Calculations with optB88-vdW+U in VASP, carried out for one candidate at a time, are used to find which of 12 crystals that contain oxygen has a volume per atom of 12.534 Å³ within 0.100 Å³.

The candidates and their previously known mean atomic mass are as follows.

| candidate | structure | mean atomic mass (u) |
|---|---|---|
| CeSnO4 | P4/nmm | 53.8 |
| CeO2 | fluorite | 57.4 |
| Ba2TiPbO6 | P4mm | 62.6 |
| Ni3O4 | Fd-3m | 34.3 |
| KSrTi2O6 | P4/mmm | 31.8 |
| Sr2NbSnO6 | P4/mmm | 48.3 |
| Mn3MoO6 | R-3 | 35.7 |
| Mn3WO6 | R-3 | 44.5 |
| Ba2SnPbO6 | P4/mmm | 69.7 |
| CeSnO4 | P4/mmm | 53.8 |
| HgO | zinc blende | 108.3 |
| HfTiNb2O8 | Cmm2 | 45.0 |

Among crystals that contain oxygen, a higher mean atomic mass has in earlier results mostly gone together with a larger volume per atom, and the selection follows this relation.

The initial calculation, for Sr2NbSnO6, yields 13.856 Å³. This is too high, so a crystal with a lower mean atomic mass is taken next: Ni3O4, whose mean atomic mass is 34.3 u. It gives 9.035 Å³. A linear estimate from the last two results puts the target near a mean atomic mass of 44.5 u. The nearest remaining candidate is Mn3WO6, at 44.5 u, which yields 12.203 Å³. A straight line through the last two results places the target at a mean atomic mass of about 45.6 u. Of the remaining candidates, HfTiNb2O8 comes closest (45.0 u) and gives 12.235 Å³. The search ended without a match. The results so far and the rule that guided the search place the wanted crystal at a mean atomic mass between 45.0 u and 48.3 u, but none of the untried candidates lies in that range. The closest result was that of HfTiNb2O8, at 12.235 Å³.